At which biaxial strain in the (001) plane does the mean nearest-neighbour distance of CrAlW2N2 (P4mm) come to 2.164 Å, within 0.001 Å? To answer this, PBEsol calculations are run in SIESTA at several settings. The set of settings for which runs can be carried out is fixed to -1.5, -1, -0.5 and 0 %.

At 0 %, the first calculation gives 2.171 Å. The current result is too high. Since stretching a crystal usually moves its atoms apart, the next setting is chosen on the side that corrects this, which is -0.5 %. It gives 2.167 Å. The last two results define a straight line that reaches the target at about -0.87 %. Since the closest setting available is -1 %, the next run uses it and gives 2.164 Å. That is close enough to the target of 2.164 Å, and the search stops after three runs.